The question for MgZnCdO3 (P3m1) is which biaxial strain in the (11-20) plane puts its minimum direct gap at 1.458 eV, allowing 0.010 eV either way. We find out with r2SCAN calculations in VASP 6.6.1. Only the settings -2, -1, 0, +1 and +2 % were available for the calculations.

Starting with -2 %, we get 1.733 eV. With the first run at an extreme setting and its value too high, every remaining setting lies on one side of it. Of these, we take 0 % next, and it gives 1.668 eV. The step helped but fell short, so we push on to +1 %. The result is 1.563 eV. A straight line through the last two runs reaches the target at about +2.0 %. The nearest available setting is +2 %, which gives 1.454 eV. That is close enough to the target of 1.458 eV, and the search stops after four runs.

The table below lists all the runs described above, in the order in which they were made.

| strain (%) | minimum direct gap (eV) |
|---|---|
| -2 | 1.733 |
| 0 | 1.668 |
| 1 | 1.563 |
| 2 | 1.454 |